**VWTe3Se (P3m1): setting the mean nearest-neighbour distance by varying the biaxial strain in the (0001) plane**

The question is at which biaxial strain in the (0001) plane the mean nearest-neighbour distance of VWTe3Se (P3m1) reaches 2.665 Å, within 0.001 Å. This is answered by calculations with rev-vdW-DF2 in VASP. Only a fixed set of settings can be used for the runs, namely -1.2, 0, +1.2 and +2.4 %.

The first run, at 0 %, gives 2.656 Å. The value so far is too low. Since stretching a crystal usually moves its atoms apart, the next run uses +2.4 %, which gives 2.674 Å. A straight line through the last two runs reaches the target at about +1.2 %. The nearest available setting is +1.2 %, which gives 2.665 Å. That lies within the tolerance, and no further runs were needed.